We look for a crystal with a substitution energy of 1.23 eV, within 0.20 eV, among 8 point defects in crystals that contain tantalum, calculating one candidate after another with SevenNet-0+D3(BJ) in SevenNet.

For each candidate, the change in volume per atom has already been calculated. Those values are as follows.

```
candidate   crystal structure                      defect  change in volume (%)
Ta2PdBr3N3                 Cm  Te-doped, cell of 27 atoms                   0.1
K2TaNbO6                  R3m  Ti-doped, cell of 40 atoms                  -0.6
TaNbO5                     Pm   N-doped, cell of 28 atoms                   0.6
YScTa2O8                   P2  Zr-doped, cell of 48 atoms                  -0.1
TaNb2N3                    Cm  Hf-doped, cell of 36 atoms                   0.5
Sc2TaNbO8                  P2  Hf-doped, cell of 24 atoms                   0.4
ScTa2AlO8                Imm2   N-doped, cell of 36 atoms                   0.7
Ta2O5                    Cmmm  Nb-doped, cell of 28 atoms                   0.2
```

The choice is guided by what earlier results show for point defects in crystals that contain tantalum: those with a larger change in volume per atom mostly also have a higher substitution energy. For N-doped TaNbO5, the first crystal calculated, the substitution energy is 4.89 eV. To bring the value down, the next choice has a smaller change in volume per atom: Te-doped Ta2PdBr3N3, at 0.1 %, giving 1.18 eV. At 1.18 eV, Te-doped Ta2PdBr3N3 is close enough to 1.23 eV, so the search ends after two runs.